Which of 14 crystals of 5 elements has a Young's modulus of 12 GPa, within 3 GPa? The Young's modulus is calculated for one candidate at a time with PBEsol in VASP.

The table below lists the volume per atom of every candidate, taken from earlier calculations.

| candidate | structure | volume per atom (Å³) |
|---|---|---|
| NaLi2TaSe3S | Cm | 33.437 |
| Na2ZnSnSe3S | Cm | 24.805 |
| CaMg2ZnCd2Se6 | Cm | 27.481 |
| GaInCdSiAs4 | I-4 | 24.523 |
| BaSr2CaSb2O | I4mm | 30.303 |
| Y2Ti4AgAuO12 | Pm | 11.523 |
| Ga3InSbAs2P | Pmm2 | 24.698 |
| Cs2InAgBrCl5 | I4mm | 28.715 |
| GaAgHg2SeS3 | Cm | 23.955 |
| ZrSiGeSnO8 | I-4m2 | 11.290 |
| ZnBeGaCuS4 | I-4 | 17.367 |
| Na4Ag4Te2SeS | I4mm | 22.515 |
| LiCdAgSiSe4 | I-4 | 24.195 |
| CdCuAgSiSe4 | I-4 | 23.433 |

Earlier results for crystals of 5 elements show that those with a larger volume per atom mostly have a lower Young's modulus. This guides the choice of the next candidate.

First, GaAgHg2SeS3 is calculated. Its Young's modulus is 48 GPa. To bring the value down, a crystal with a larger volume per atom is chosen: Cs2InAgBrCl5, at 28.715 Å³. It gives 32 GPa. The result is above the target. The next candidate, BaSr2CaSb2O, has a larger volume per atom of 30.303 Å³ and gives 59 GPa. The result for BaSr2CaSb2O moved away from the target, against the rule of thumb, so the volume per atom is not all that counts. The search continues. Since the value is too high, the search turns to a larger volume per atom, choosing NaLi2TaSe3S (33.437 Å³). It gives 10 GPa. This is the crystal the search was looking for, found after four runs.